## NbN (WC type): solving for the strain along [0001] under uniaxial stress at a given volume per atom

For NbN (WC type), which strain along [0001] under uniaxial stress brings the volume per atom to 10.94 Å³, within 0.01 Å³? Each trial is a MACE-MPA-0 calculation in MACE. The available settings are -1, -0.5, 0, +0.5 and +1 %. There are no runs at any other setting.

At 0 %, the result is 10.91 Å³. Current value: too low. The physics says that stretching a crystal usually gives it more volume, so the next setting is +1 %, and it yields 10.97 Å³.

A linear estimate from the last two runs gives about +0.50 %. The closest available setting is +0.5 %, and it gives 10.94 Å³. Inside the tolerance. The search finishes after three runs.